**Finding the biaxial strain in the (110) plane at which GaAs (zinc blende) reaches a chosen density**

For GaAs (zinc blende), the question is what biaxial strain in the (110) plane gives a density of 5.252 g/cm³, within 0.010 g/cm³. Runs at different settings were calculated in LAMMPS 22 Jul 2025 with Tersoff. No settings other than -1, 0, +1 and +2 % can be used in the calculations.

A first run is made at 0 %, and it gives 5.319 g/cm³.

At this stage the value is too high. Since stretching a crystal usually lowers its density, the search moved to +2 %, and the calculation there gave 5.182 g/cm³.

From the last two runs, a straight line would reach the target near +1.0 %. Since the nearest available setting is +1 %, the next run uses it and gives 5.252 g/cm³.

This result is close enough to the target of 5.252 g/cm³, and the search stops after three runs.